We wish to know the biaxial strain in the (0001) plane at which the volume per atom of Bi2Se (P-3m1) comes to 31.17 Å³, give or take 0.02 Å³. Calculations with r2SCAN+D3(BJ), carried out in the unnamed plane-wave code, will settle the question. We are restricted to the settings -0.5, 0, +0.5 and +1 %, since runs are possible at these and at no others.

We begin at 0 % and obtain 30.87 Å³. Our value is too low at this stage. Since stretching a crystal usually gives it more volume, the next setting to try is +1 %, and it gives 31.16 Å³. That result is close enough to the target of 31.17 Å³, and the search ends after two runs.